**A target band gap among crystals that contain gallium**

The task is to find, among 11 crystals that contain gallium, a crystal with a band gap of 1.81 eV, to within 0.07 eV. Each candidate is calculated separately with LDA in GPAW. Structure relaxation was done separately, with r2SCAN, before these runs. The mean atomic mass needs no new calculation. Its values for all candidates are:

```
candidate    structure  mean atomic mass (u)
NbGaO4           I-4m2                 37.77
Ga3AlAs4          P3m1                 66.98
AlGa3InAsP4         Cm                 54.98
LuGa2Ni2        I4/mmm                 86.36
Ga2BiAs          P-4m2                105.84
Al2GaB3N6         P31m                 20.01
GaRu3Ge2      P6_3/mmc                 86.37
Ga4As3P           Amm2                 66.83
GaBiO3          I4/mcm                 65.34
GaIn5As6          Pmm2                 91.11
Ga2Se3              Cc                 75.27
```

Among crystals that contain gallium, a higher mean atomic mass has mostly gone with a smaller band gap in earlier results. The search uses this to choose candidates. The first candidate is GaIn5As6. Its band gap comes out as 0.00 eV. The value is too low. AlGa3InAsP4, with a lower mean atomic mass of 54.98 u, comes next and gives 1.27 eV. A straight line through the last two results puts the target at a mean atomic mass of about 39.62 u. Of those left, NbGaO4 comes nearest (37.77 u), and it gives 1.83 eV. This crystal meets the target of 1.81 eV, and the search stops here.